The question here is which of the 11 gallium-doped crystals comes to a substitution energy of 1.26 eV, to within 0.10 eV. Calculations are done one candidate at a time, with MACE-MPA-0+D3(BJ) in MACE. Earlier calculations give the following values of change in volume per atom for the candidates:

| candidate | crystal structure | defect | change in volume (%) |
|---|---|---|---|
| Zn6SeS5 | P3m1 | Ga-doped, cell of 36 atoms | −0.16 |
| Mg2TiSiO6 | R3 | Ga-doped, cell of 40 atoms | 2.51 |
| LiC | Immm | Ga-doped, cell of 32 atoms | 2.58 |
| SiC | zinc blende | Ga-doped, cell of 54 atoms | 0.75 |
| InAlSb2 | P-4m2 | Ga-doped, −2.25% biaxial strain in the (001) plane, cell of 32 atoms | 0.02 |
| ZnHgTeS | Pmm2 | Ga-doped, cell of 32 atoms | 0.63 |
| ZnSiN2 | R3m | Ga-doped, cell of 28 atoms | −0.16 |
| Al5InP6 | Cm | Ga-doped, cell of 24 atoms | 0.08 |
| W4Se7S | P3m1 | Ga-doped, cell of 36 atoms | 0.34 |
| Ba2ZnGe2O7 | P-42_1m | Ga-doped, cell of 24 atoms | 1.20 |
| Cd4TeSeS2 | P3m1 | Ga-doped, cell of 32 atoms | −1.21 |

Earlier results for gallium-doped crystals show that those with a larger change in volume per atom mostly have a higher substitution energy, and this guided the choice of candidates. Ga-doped ZnHgTeS is calculated first and gives 0.47 eV. Too low. Moving to a larger change in volume per atom, the search takes Ga-doped Ba2ZnGe2O7, at 1.20 %, which returns 1.29 eV. This crystal is therefore the one sought, and the search ends here.